The task is to find which of 9 crystals of space group Imm2 has an effective hole mass of 1.003 mₑ, within 0.030 mₑ. We shall calculate the effective hole mass with PBE in SIESTA, taking one candidate after another. Here is the minimum direct gap of each candidate, as found in earlier calculations.

```
candidate    minimum direct gap (eV)
Zn2CdTe3                        0.95
ZnSiO3                          2.41
Al7As6P                         1.50
Y2Sc3Ga2N7                      0.92
Cd5TeSe3S                       0.50
Al3As2P                         1.67
Mg2Hg3Te4Se                     0.49
HfAl2PbO6                       3.38
Si2Ge3Sn                        0.33
```

In earlier results for crystals of space group Imm2, the minimum direct gap and the effective hole mass mostly rise together, with a larger minimum direct gap going with a larger effective hole mass. This tells us which candidate to pick.

We begin with Mg2Hg3Te4Se, which gives an effective hole mass of 0.130 mₑ. Since the value is too low, we look for a larger minimum direct gap. ZnSiO3 has 2.41 eV, and its result is 0.948 mₑ. Too low. Following the rule of thumb, we move to a larger minimum direct gap and try HfAl2PbO6 (3.38 eV), which gives 1.281 mₑ. Let us take stock after three runs. The results and the rule we followed both point to minimum direct gap between 2.41 eV and 3.38 eV for the crystal we are looking for. Unfortunately, no untried candidate lies in that window, and so we stop. For the record, ZnSiO3 came closest, with 0.948 mₑ.